This search covered 14 crystals of four elements and sought a band gap of 2.5 eV, within 0.2 eV. Each candidate was calculated individually with mBJ using VASP 6.6.1. Prior to these calculations, the structures were relaxed with PBE. The following table contains the mean atomic mass of all candidates, which was known in advance.

| candidate | mean atomic mass (u) |
|---|---|
| Ni4SiGeO8 (F-43m) | 33.11 |
| ZrHf2SnO8 (I-42m) | 57.91 |
| ScAl2GaO6 (R3) | 26.46 |
| Al5Sb2As2P (Cm) | 55.92 |
| ZrTiPb2O6 (Cm) | 64.95 |
| AlGaIn2N4 (Pmm2) | 47.80 |
| HgPbTeSe (R3m) | 153.59 |
| Sr2SiCO6 (R32) | 31.13 |
| MgTi2GeO6 (R3) | 28.87 |
| Zr2HfPb3O9 (P4/mmm) | 75.10 |
| TaPb2BiO6 (Fm-3m) | 90.03 |
| SiGe2SnO8 (Pmmm) | 35.00 |
| NaAg2SbS4 (I-42m) | 61.09 |
| CaSnB2O6 (R-3) | 27.64 |

Among crystals of four elements, a higher mean atomic mass had mostly gone with a smaller band gap in earlier results, and this was used to select the next candidate.

We began with CaSnB2O6, which gave 5.3 eV.

The result exceeded the target, so a candidate with a higher mean atomic mass was calculated next. For TaPb2BiO6, with 90.03 u, the result was 1.7 eV.

A linear estimate from the last two results indicated a mean atomic mass of about 76.17 u. The nearest remaining candidate, Zr2HfPb3O9 (75.10 u), yielded 3.5 eV.

The interval from 75.10 u to 90.03 u in mean atomic mass was indicated by the results and the search rule as the location of the wanted crystal. No untried candidate lay within it, so the search was closed. The closest computed value was that of TaPb2BiO6, 1.7 eV.